The question is which of 11 crystals that contain magnesium has a band gap of 6.96 eV to within 0.10 eV. The band gap is obtained candidate by candidate from PBE0@PBE calculations in GPAW. The calculations use crystal structures that had already been relaxed with another method, PBEsol. The following list gives the known mean atomic mass for all candidates.

```
candidate          mean atomic mass (u)
Mg4SiGe2SnN8 (P1)                  31.3
MgO (wurtzite)                     20.2
Mg2GeSnN4 (Pc)                     37.0
MgAl4PbO8 (F-43m)                  33.4
Mg2CdC3N6 (C2/m)                   23.4
Mg2SiH2O5 (Imm2)                   15.9
Y2MgGeO6 (P4/mmm)                  37.1
MgZnSe2 (R-3m)                     61.9
MgZnS2 (R3m)                       38.5
MgZn3Te2SeS (Pm)                   73.3
Sr2MgTeO6 (C2/m)                   42.3
```

Since earlier results for crystals that contain magnesium show that a higher mean atomic mass mostly comes with a smaller band gap, we choose the next candidate with this in mind.

MgZnS2 is calculated first, and its band gap is 4.33 eV. Since the result is below the target, we turn to a crystal with a lower mean atomic mass, namely Mg2SiH2O5 (15.9 u). It gives 6.94 eV. This crystal satisfies the target of 6.96 eV, which ends the search.